The search covers 12 crystals with the rock-salt structure. The goal is a lattice parameter a of 6.4669 Å, within 0.0700 Å. One by one, candidates get an rSCAN calculation in GPAW 26.7.0.

One property is known from the start: the mean atomic mass. The table lists it for every candidate.

| candidate | mean atomic mass (u) |
|---|---|
| LuBi | 192.0 |
| GeTe | 100.1 |
| YS | 60.5 |
| CdO | 64.2 |
| BiTe | 168.3 |
| BiSb | 165.4 |
| BaS | 84.7 |
| LaS | 85.5 |
| CoSi | 43.5 |
| SnS | 75.4 |
| RbH | 43.2 |
| PbSe | 143.1 |

Earlier results give a useful hint, at least for crystals with the rock-salt structure. The mean atomic masses and lattice parameters a mostly move together. So a candidate with a higher mean atomic mass likely has a larger lattice parameter a.

1. We start with SnS. The result is 5.8076 Å.
2. That falls short. Next is PbSe, whose mean atomic mass is higher at 143.1 u. The calculation yields 6.1749 Å.
3. That is too low. So the next crystal should have a higher mean atomic mass. We pick BiTe, with 168.3 u. It gives 6.4763 Å.

This is the crystal the search was looking for.